Calculations with PBEsol in Quantum ESPRESSO are used to find the strain along [001] under uniaxial stress at which Zr3HfTiN5 (Cm) has a mean nearest-neighbour distance of 2.2083 Å. A deviation of up to 0.0005 Å is accepted. A run can be set up at -2.4, -1.2, 0, +1.2 and +2.4 %, but not at any other setting.

The first setting is 0 %, and it gives 2.2055 Å. So far the result is too low. It is known that stretching a crystal usually moves its atoms apart. This points to +1.2 % as the next setting, which gives 2.2080 Å. This is within the tolerance, and the search ends after two runs.